This memo describes a search for the biaxial strain in the (001) plane at which ZrTi2Pb3O9 (Pmm2) has a mean nearest-neighbour distance of 2.0146 Å, with a tolerance of 0.0010 Å. The calculations use PBEsol in the unnamed code. Calculations are available only at the following settings: -1, 0, +1 and +2 %.

The starting point is 0 %. The result there is 2.0167 Å.

The value so far is too high. Since stretching a crystal usually moves its atoms apart, the next run uses -1 %, which gives 2.0107 Å. The neighbouring settings -1 % and 0 % give results on either side of 2.0146 Å, and both miss the tolerance. The best available setting is therefore 0 %, with 2.0167 Å. On a straight line between the two results, the target corresponds to about -0.3 %.